## Screening films that contain antimony for surface energy

Calculations with PET-MAD-S 1.6+D3(BJ) in UPET 0.3.1, carried out for one candidate at a time, are used to find which of 10 films that contain antimony has a surface energy of 0.79 J/m² within 0.01 J/m².

The table below lists the mean nearest-neighbour distance of each candidate, taken from earlier calculations.

| candidate | crystal structure | film | mean nearest-neighbour distance (Å) |
|---|---|---|---|
| In3SbAsP(11-20) | P3m1 | 8.9 Å | 2.607 |
| AlGaInSb3(100) | Imm2 | 8.9 Å | 2.677 |
| Na6BiSb(11-20) | P-6m2 | 5.4 Å | 3.053 |
| SrCaSbI(110) | P4/mmm | 16.5 Å | 3.165 |
| In3Sb2P(010) | Imm2 | 20.1 Å | 2.641 |
| Al2InSb3(11-20) | P3m1 | 6.7 Å | 2.673 |
| Al4SbAs3(11-20) | R3m | 10.4 Å | 2.458 |
| GaSb(110) | zinc blende | 4.4 Å | 2.615 |
| AlIn4Sb5(100) | Imm2 | 6.9 Å | 2.750 |
| BiSb(11-20) | R3m | 6.6 Å | 2.862 |

In earlier work on films that contain antimony, crystals with a larger mean nearest-neighbour distance were mostly found to have a lower surface energy. The search uses this tendency to select candidates.

Calculated first, Na6BiSb(11-20) has a surface energy of 0.42 J/m². As the result falls short of the target, the next candidate has a smaller mean nearest-neighbour distance. This is Al4SbAs3(11-20), at 2.458 Å, which gives 0.87 J/m². Following a straight line through the two most recent results leads to a mean nearest-neighbour distance near 2.564 Å. The next candidate is therefore In3SbAsP(11-20), at 2.607 Å, giving 0.63 J/m². The search ended without a match. The results so far and the rule that guided the search place the wanted crystal at a mean nearest-neighbour distance between 2.458 Å and 2.607 Å, but none of the untried candidates lies in that range. The closest result was that of Al4SbAs3(11-20), at 0.87 J/m².